# Finding the biaxial strain in the plane normal to [111] that gives AlN (zinc blende) a target pressure

We want the biaxial strain in the plane normal to [111] at which AlN (zinc blende) has a pressure of -7.95 GPa, give or take 0.30 GPa. The runs below use r2SCAN in the unnamed code. The choice is limited to +0.42, +0.83, +1.25, +1.67, +2.08 and +2.5 %, so any answer has to be one of those.

Starting at +2.08 %, the run gives -6.72 GPa.

At this point the result is too high. The physics helps here: stretching a crystal lowers the pressure in it. So +2.5 % is the sensible next step, and it returns -7.94 GPa. That meets the target within the tolerance, and the search ends here.